The aim is to find the uniaxial strain along x at which the volume per atom of ZnF2 (rutile) reaches 11.90 Å³ within 0.02 Å³. Each run uses PBE in the unnamed plane-wave code. Only the settings -3, -2.4, -1.8, -1.2, -0.6 and 0 % are available for calculation.

At 0 %, the first run yields 12.20 Å³. The search has so far given a value that is too high. We used the fact that stretching a crystal usually gives it more volume to choose the next setting. That setting is -1.8 %. The result is 11.98 Å³.

The last two runs, joined by a straight line, point to about -2.45 %. The closest available setting, -2.4 %, gives 11.90 Å³. This result matches the target of 11.90 Å³ within the tolerance. The search ends here, after three runs.